**Selecting a crystal with a target electron affinity from films with (100) faces**

Among 11 films with (100) faces, the search is for a crystal with an electron affinity of 0.93 eV, within 0.08 eV, and the candidates are taken one by one and calculated with r2SCAN using GPAW 26.7.0. Earlier calculations have already provided the band gap for every candidate, and these values are collected below.

```
candidate        crystal structure             film  band gap (eV)
CdBiS2Br(100)                 C2/m            6.6 Å          1.133
AlInTl2Se4(100)              I-42m            4.0 Å          1.363
Zn2CdSeS2(100)               I-4m2            9.9 Å          2.170
NaSbO3(100)                   Pnma            5.5 Å          1.899
Si3GeSn2(100)                 Imm2  4.1 Å, H-capped          1.484
GaIn2Sb3(100)                 Imm2            9.0 Å          0.927
Zn3TeSeS(100)                 Imm2            4.0 Å          2.372
Cs2S3(100)                  Cmc2_1           15.1 Å          1.736
YOF(100)                    P4/nmm            7.6 Å          4.549
Cd3TeSeS(100)                 Imm2            4.4 Å          1.989
AlInAs2(100)                Pmn2_1            8.3 Å          1.582
```

For films with (100) faces, earlier results indicate that a larger band gap mostly comes with a smaller electron affinity. This relation is used to direct the search.

Starting with NaSbO3(100), the calculation gives an electron affinity of 4.47 eV. Since this is too high, a crystal with a larger band gap is taken next: YOF(100), with a band gap of 4.549 eV, which gives 0.96 eV. This is accordingly the crystal that the search set out to find.